The task is to find the biaxial strain in the (0001) plane at which SiC (R3m) has a density of 3.13 g/cm³, within 0.01 g/cm³. I use PBEsol calculations in VASP 6.6.1 for it. Keep in mind that the setup allows -1.6, -0.8, 0, +0.8 and +1.6 % and nothing else.

I start at 0 % and get 3.22 g/cm³. At this point the result is too high, and stretching a crystal usually lowers its density. That points to +0.8 %, and the run there gives 3.17 g/cm³.

A straight line through the last two runs reaches the target at about +1.44 %. The nearest setting available is +1.6 %, and it gives 3.13 g/cm³. This lies within the tolerance, so I stop the search.